**Which of the crystals that contain copper has the wanted Young's modulus**

Which of 11 crystals that contain copper has a Young's modulus of 76.9 GPa, to within 4.0 GPa? I answer it with EAM in LAMMPS, one candidate after another. The table below lists the mean nearest-neighbour distance of each candidate from earlier calculations.

| candidate | mean nearest-neighbour distance (Å) |
|---|---|
| Co5Cu (Cm) | 2.495 |
| Cu7Au (P-6m2) | 2.589 |
| FeCu3 (P4/mmm) | 2.550 |
| CoCu5Ag2 (P3m1) | 2.581 |
| Al3Cu2Pt (Fmm2) | 2.533 |
| CoCu2Ag (P-6m2) | 2.566 |
| CoCu (Cmmm) | 2.477 |
| Co5Cu2Ag (Pm) | 2.537 |
| Co5Cu3 (Pmm2) | 2.496 |
| Co2NiCu (R3m) | 2.500 |
| CuAg3 (I4/mmm) | 2.829 |

For crystals that contain copper, earlier results show the Young's modulus mostly falling as the mean nearest-neighbour distance rises. I use this to pick the next candidate.

First comes FeCu3. Its Young's modulus is 111.2 GPa.

The value is too high. Next is Cu7Au, with a larger mean nearest-neighbour distance of 2.589 Å, and it gives 77.6 GPa.

This meets the target 76.9 GPa within the tolerance, and the search ends with this crystal.